# Search among crystals that contain silicon for a target minimum direct gap

The aim is to find, among 11 crystals that contain silicon, one with a minimum direct gap of 1.2 eV within 0.2 eV. Candidates are calculated one at a time with r2SCAN+SOC in the unnamed plane-wave code. The structures used were those relaxed previously with r2SCAN, a separate method. The following table lists the mean atomic mass of each candidate, which is already known.

```
candidate          mean atomic mass (u)
Sr3SiS (P3m1)                     64.60
Si7SnC8 (P3m1)                    25.71
Si7Ge (Pm)                        33.65
CdAg2SiS4 (I-42m)                 60.56
Sc2Si2O7 (C2/m)                   23.46
CuSiAsS (R3m)                     49.65
Lu2Si2O7 (C2/m)                   47.10
SiGe7 (Pmn2_1)                    67.06
CdSiP2 (I-42d)                    50.61
Y2Si2O7 (C2/m)                    31.45
Si2GeO6 (C222)                    24.98
```

Previous calculations on crystals that contain silicon show a tendency for the minimum direct gap to be smaller when the mean atomic mass is higher, and this informs the selection.

First, Sc2Si2O7 is calculated, giving 5.1 eV. The result exceeds the target, so the search turns to a higher mean atomic mass. With CdSiP2, whose mean atomic mass is 50.61 u, the value is 1.6 eV. The value lies above the target. The next candidate has a higher mean atomic mass: CdAg2SiS4, at 60.56 u, which gives 1.5 eV. This is too high, so a crystal with a higher mean atomic mass is taken next: Sr3SiS, whose mean atomic mass is 64.60 u. It gives 0.9 eV. Status: no match. Wanted mean atomic mass: between 60.56 u and 64.60 u, as inferred from the results so far and the search rule. Untried candidates in that range: none. Closest result: Sr3SiS, 0.9 eV.